Using VASP with r2SCAN, runs at several values of the pressure are made until the lattice parameter a of TaSiSnC (Pmm2) is within 0.01 Å of 2.96 Å. Runs are available only at the following settings: 0, 2.5, 5, 7.5 and 10 GPa.

At 5 GPa, the starting point, the result is 2.94 Å. The value so far is too low. Since pressure usually shortens the lattice parameters, the next setting to try is 2.5 GPa, and it gives 2.96 Å. This result is close enough to the target of 2.96 Å, and the search stops after two runs.